### Finding the biaxial strain in the (001) plane at which ZrHfO4 (P-4m2) reaches a target effective electron mass

Calculations with PBE in VASP are used to determine the biaxial strain in the (001) plane at which the effective electron mass of ZrHfO4 (P-4m2) equals 0.86 mₑ, within a tolerance of 0.01 mₑ. The setup permits calculations at -1.6, -0.8, 0, +0.8 and +1.6 %, and no other values can be chosen.

At 0 %, the calculation yields 0.88 mₑ.

This is too high. Since a single run does not show in which direction to proceed, a second run is made at +0.8 %. It gives 0.86 mₑ.

The result falls within the tolerance, and the search stops after two runs.